The formation energy of crystals that contain magnesium: locating a match

The task: find, among 13 crystals that contain magnesium, a crystal whose formation energy equals −1.44 eV/atom to within 0.10 eV/atom. PBEsol calculations in VASP handle one candidate at a time.

We start from the volume per atom of the candidates, which earlier calculations provide and the following table shows.

```
candidate	volume per atom (Å³)
KMgF3 (cubic perovskite)	12.652
Mg2ZnHgO4 (P4mm)	11.296
MgZnCd2O4 (Pmma)	11.598
MgHfIn2Se4 (P-3m1)	26.435
Rb2Mg2SbP (P4mm)	29.694
MgZnGe2O4 (Cm)	12.837
Mg3Se2S (Cmc2_1)	24.865
MgMn3Te4 (P-43m)	31.329
MgCu4O5 (I-4)	11.238
MgZnSn2As4 (Aem2)	26.396
MgSc2O4 (I4/mmm)	10.743
MgWO4 (P2/c)	10.952
LaMg2Te3F (P-6m2)	24.755
```

We let earlier results guide the choice: for crystals that contain magnesium, the formation energy is mostly higher where the volume per atom is larger.

The first candidate is Mg2ZnHgO4, and its formation energy comes out as −1.70 eV/atom. We need a larger volume per atom and take MgZnGe2O4, with 12.837 Å³. It returns −1.52 eV/atom. With this the target −1.44 eV/atom is reached, and this crystal is our answer. The search uses two runs.